Adjusting biaxial strain in the (10-10) plane to reach a target volume per atom for ZrCdO3 (R3c)

At which biaxial strain in the (10-10) plane does the volume per atom of ZrCdO3 (R3c) equal 12.97 Å³, within 0.01 Å³? PBEsol calculations in VASP are used to answer this. Runs are available at -0.5, 0, +0.5 and +1 % and at no intermediate or further settings.

Starting at 0 %, the calculated value is 12.90 Å³. Because stretching a crystal usually gives it more volume, a value that is too low indicates which side to search. The next setting was +1 %, and the result was 13.04 Å³. A straight line through the last two runs reaches the target at about +0.50 %. The nearest available setting is +0.5 %, which gives 12.97 Å³. This is within the tolerance, so the search ends after three runs.